Selecting one of the crystals that contain gallium by its shear modulus

Which of 12 crystals that contain gallium has a shear modulus of 20 GPa, within 2 GPa? The shear modulus is calculated for one candidate at a time with PBEsol in VASP 6.6.1. Known volumes per atom from earlier calculations, one per candidate:

| candidate | volume per atom (Å³) |
|---|---|
| Ga4Te2Se3S (Cm) | 27.37 |
| Al2Ga2SbAs3 (P-4m2) | 24.35 |
| ScAl2GaN4 (P3m1) | 11.60 |
| Ga3In2N5 (R3m) | 12.98 |
| AlGa2SbP2 (I-4m2) | 22.79 |
| Sc4GaN5 (C2/m) | 10.88 |
| AlGaCu2O4 (P-3m1) | 10.43 |
| GaAlP2 (P-4m2) | 20.30 |
| AlGa2InO6 (P-3m1) | 10.69 |
| AlGaIn2Sb4 (P3m1) | 31.75 |
| AlGaB2As4 (P-42m) | 17.93 |
| AlGa3Bi4 (P-43m) | 31.82 |

Earlier calculations on crystals that contain gallium show volumes per atom and shear moduli mostly moving in opposite directions: a larger volume per atom tends to come with a lower shear modulus. The search relies on this. AlGaCu2O4 is calculated first and gives 71 GPa. The value is too high. Moving to a larger volume per atom, we take AlGa2SbP2, whose volume per atom is 22.79 Å³, and obtain 41 GPa. By a linear estimate, the target corresponds to a volume per atom of about 31.44 Å³. The next candidate is AlGaIn2Sb4, nearest at 31.75 Å³, which gives 23 GPa. Since the value exceeds the target, we pick AlGa3Bi4, with a larger volume per atom of 31.82 Å³. Its result is 21 GPa. With this result, the crystal fits the target of 20 GPa, and no further candidates are needed. The search took four runs.